Setting the strain along [100] under uniaxial stress to reach a target density in SiGeN2O (Cc)

Using PBE in VASP 6.6.1, we searched for the strain along [100] under uniaxial stress at which SiGeN2O (Cc) has a density of 3.672 g/cm³, within 0.005 g/cm³. Only -2, -1, 0, +1 and +2 % are available as settings for the runs.

The run at 0 % gives 3.649 g/cm³.

It is known that stretching a crystal usually lowers its density. The result so far was too low, so the next setting was −1 %. This gave 3.675 g/cm³.

The result is close enough to 3.672 g/cm³, so no further runs were needed.